Which biaxial strain in the (001) plane gives GaAs (zinc blende) the required volume per atom

We search for the biaxial strain in the (001) plane that brings the volume per atom of GaAs (zinc blende) to 23.2 Å³ within 0.1 Å³, using PET-MAD-S 1.6 in UPET. The available runs cover -1.2, 0, +1.2 and +2.4 % and no settings in between.

The search begins at 0 %, which gives 22.8 Å³.
The current result is too low, and stretching a crystal usually gives it more volume. The search therefore tries +1.2 % next and obtains 23.1 Å³.
That meets the target of 23.2 Å³ within the tolerance, and the search stops.